Which of the crystals of two elements has the wanted effective electron mass

Problem: which of 13 crystals of two elements has an effective electron mass of 0.444 mₑ, to within 0.020 mₑ? We calculate the effective electron mass with PBEsol in VASP, one candidate at a time.

The table below lists the minimum direct gap for each candidate, taken from earlier calculations.

\begin{tabular}{lr}
\hline
candidate & minimum direct gap (eV) \\
\hline
CsH (rock salt) & 2.048 \\
Sc2O3 (P-3m1) & 3.873 \\
ZrO2 (P4\_2/nmc) & 4.095 \\
ZnTe (P6\_422) & 0.451 \\
Li3Bi (Fm-3m) & 1.115 \\
SnO2 (P4\_2/nmc) & 0.995 \\
Li3Sb (P6\_3/mmc) & 1.838 \\
TeO3 (R-3c) & 1.359 \\
Li2Se (antifluorite) & 3.367 \\
P2Se5 (Fdd2) & 0.522 \\
Si13Ge (R3m) & 1.353 \\
SiO2 (P2\_1/c) & 5.638 \\
BaSe2 (I4/mmm) & 1.010 \\
\hline
\end{tabular}

In earlier work on crystals of two elements, crystals with a larger minimum direct gap mostly had a larger effective electron mass. We rely on this trend, within crystals of two elements, to pick the next candidate.

The first calculation, for SnO2, gives 0.149 mₑ. The result is below target, so CsH, with a larger minimum direct gap of 2.048 eV, is next. It gives 0.434 mₑ. That makes it the crystal we set out to find.